## Finding a crystal with a set electron affinity among films that contain gallium

Runs with PBE+D4 in CP2K 2026.2 are used to find a crystal with an electron affinity of 2.337 eV, within 0.060 eV. There are 11 films that contain gallium to choose from, and they are calculated one at a time. A prior relaxation with PBE provided the structures for these calculations.

Previous calculations provide the band gap of all candidates. The table below lists them.

```json
[
  {"candidate": "AlGa4P5(100)", "crystal structure": "Imm2", "film": "7.8 Å", "band gap (eV)": 1.39},
  {"candidate": "AlGa3SbAs3(11-20)", "crystal structure": "P3m1", "film": "6.2 Å", "band gap (eV)": 0.64},
  {"candidate": "CsRbGa2S4(100)", "crystal structure": "C2", "film": "17.7 Å", "band gap (eV)": 2.47},
  {"candidate": "GaCuAsBr(11-20)", "crystal structure": "R3m", "film": "4.1 Å", "band gap (eV)": 1.72},
  {"candidate": "Ga2SbP(11-20)", "crystal structure": "R3m", "film": "8.3 Å", "band gap (eV)": 0.92},
  {"candidate": "Ga2InAsP2(100)", "crystal structure": "Imm2", "film": "8.1 Å", "band gap (eV)": 1.27},
  {"candidate": "AlGaPN(11-20)", "crystal structure": "R3m", "film": "3.5 Å", "band gap (eV)": 0.74},
  {"candidate": "Ga2O3(100)", "crystal structure": "C2/m", "film": "18.2 Å", "band gap (eV)": 1.96},
  {"candidate": "Al4GaP5(11-20)", "crystal structure": "R3m", "film": "3.9 Å", "band gap (eV)": 2.27},
  {"candidate": "Ga5As2P3(100)", "crystal structure": "I-4m2", "film": "5.9 Å", "band gap (eV)": 0.36},
  {"candidate": "GaCuAsCl(010)", "crystal structure": "Cc", "film": "3.9 Å", "band gap (eV)": 2.18}
]
```

The choice of candidates is guided by earlier results. For films that contain gallium, those with a larger band gap mostly have a smaller electron affinity.

AlGa4P5(100) is calculated first. It gives 4.194 eV. The target is lower than this. A larger band gap is needed. CsRbGa2S4(100), with 2.47 eV, yields 2.368 eV. This is within the tolerance. This crystal is the one sought.